Which biaxial strain in the (010) plane gives TiSi (Cmmm) a Fermi velocity of 4.30 ×10⁵ m/s, within 0.01 ×10⁵ m/s? Runs with PBEsol in Quantum ESPRESSO settle it. You can run the calculation at -1, -0.5, 0, +0.5 and +1 %, but at no other setting.

The run at 0 % comes first and returns 4.41 ×10⁵ m/s. Too high. With a single point the direction is unknown, so we try +1 %, which gives 4.53 ×10⁵ m/s. A straight line through the last two runs reaches the target near -0.92 %. The nearest available setting is -1 %, which gives 4.30 ×10⁵ m/s. The result is close enough to 4.30 ×10⁵ m/s, and the search ends here.